Finding the strain along [0001] under uniaxial stress at which Mg3Zn2O5 (R-3m) reaches a set density

Question: at which strain along [0001] under uniaxial stress does the density of Mg3Zn2O5 (R-3m) reach 5.01 g/cm³, within 0.01 g/cm³? I answer it with rigid-ion Morse calculations in LAMMPS 22 Jul 2025. My calculations are restricted to -3, -1.5, 0, +1.5 and +3 %, so the answer has to come from those runs.

The first setting I try is 0 %. Result: 5.05 g/cm³.

The last result is too high, and stretching a crystal usually lowers its density. I therefore chose +1.5 % as the next setting. Result: 5.01 g/cm³.

Close enough to 5.01 g/cm³. I stop the search after two runs.